Target: uniaxial stress of CeO2 (fluorite) equal to -1.5 GPa, within 0.3 GPa. The strain along [110] under uniaxial stress needed is found from PBE+D3(BJ) calculations in CP2K 2026.2. Calculations can be carried out at -2, -1, +1 and +2 % and at no other settings.

Run 1, at -2 %: -3.5 GPa.

Result so far: too low. It is known that more stretching needs more tensile stress. Accordingly, +1 % was run next and gave 1.5 GPa.

By a straight line through the two latest results, the target lies at about -0.8 %. The run at -1 %, nearest to it, gives -1.7 GPa.

This falls within the tolerance, so no further settings were tried.